## Biaxial strain in the (0001) plane as a control parameter for the density of Si7SnC8 (R3m)

The density of Si7SnC8 (R3m) was calculated with VASP 6.6.1 at the PBE level for several values of the biaxial strain in the (0001) plane, until a value of 3.614 g/cm³ was reached within 0.010 g/cm³. The available settings are restricted to 0, +1, +2 and +3 %.

The search was started at 0 %, where 3.817 g/cm³ was found. The value obtained so far was too high. Since stretching a crystal usually lowers its density, the search moved to +2 %, which gave 3.684 g/cm³. Linear estimation from the last two runs gives approximately +3.1 %. The calculation was therefore performed at +3 %, the nearest setting available, and gave 3.620 g/cm³. The deviation from the target of 3.614 g/cm³ is smaller than the tolerance, and the search was stopped at this point.